The question is which of 10 titanium vacancies in crystals that contain silicon reaches a defect formation energy of 2.9 eV, within 0.1 eV. We answer it by calculating one candidate after the other with PET-MAD-S 1.6 in UPET 0.3.1.

We start from values of outward shift of the neighbours that were already calculated for every candidate:

| candidate | crystal structure | defect | mean outward shift of neighbours (Å) |
|---|---|---|---|
| Hf2Ti5IrSi8 | Pm | Ti vacancy (site 1 of 5), cell of 31 atoms | -0.12 |
| Ti5Nb3Si8 | Cmmm | Ti vacancy (site 3 of 3), cell of 31 atoms | -0.08 |
| HfTi3Si8 | C222 | Ti vacancy (site 1 of 2), cell of 23 atoms | -0.05 |
| TiSiGe | F222 | Ti vacancy (next to 4 Ge and 6 Si), cell of 35 atoms | -0.03 |
| TiTaSi2 | P-6m2 | Ti vacancy, cell of 35 atoms | -0.08 |
| TiSi2 | Fddd | Ti vacancy, cell of 35 atoms | -0.04 |
| HfTi2NbSi8 | Pm | Ti vacancy (site 1 of 2), cell of 23 atoms | -0.08 |
| TiVSi2 | Pmmm | Ti vacancy, cell of 31 atoms | -0.08 |
| TiTaSi4 | Amm2 | Ti vacancy, cell of 29 atoms | -0.10 |
| TiWSi4 | F222 | Ti vacancy, cell of 35 atoms | -0.04 |

Earlier results for titanium vacancies in crystals that contain silicon show that those with a larger outward shift of the neighbours mostly have a higher defect formation energy. We use this to guide the choice.

Starting with the Ti vacancy in HfTi2NbSi8, we obtain 3.1 eV. The value lies above the target. Moving to a smaller outward shift of the neighbours, we calculate the Ti vacancy in TiTaSi4, whose outward shift of the neighbours is -0.10 Å, and get 2.9 eV. The search is finished, since this crystal comes close enough to 2.9 eV. It took two runs.